The biaxial strain in the (001) plane at which ZnO (P4_2/mnm) attains a chosen mean nearest-neighbour distance

We next determine the biaxial strain in the (001) plane that gives ZnO (P4_2/mnm) a mean nearest-neighbour distance of 1.9420 Å, within 0.0008 Å, through a series of PBEsol calculations in VASP 6.6.1. Runs are available at 0, +1, +2 and +3 % and at no other settings.

Beginning at +2 %, we find 1.9517 Å. The value so far is too high. Since stretching a crystal usually moves its atoms apart, the next run moved to 0 %, which gave 1.9417 Å. This is within the tolerance of the target value, so the search ends here after two runs.